The question is at which biaxial strain in the (0001) plane the volume per atom of NbWTeSe3 (P3m1) reaches 21.81 Å³, within 0.04 Å³. We answer it with PBE+D3(BJ) calculations in VASP. The settings we can actually compute are 0, +0.75, +1.5 and +2.25 %, and no others.

The first run, at +1.5 %, gives 22.08 Å³.

We are too high at the moment. We know that stretching a crystal usually gives it more volume. That points to +0.75 %, which gives 21.82 Å³. The result matches 21.81 Å³ within the tolerance, which ends the search after two runs.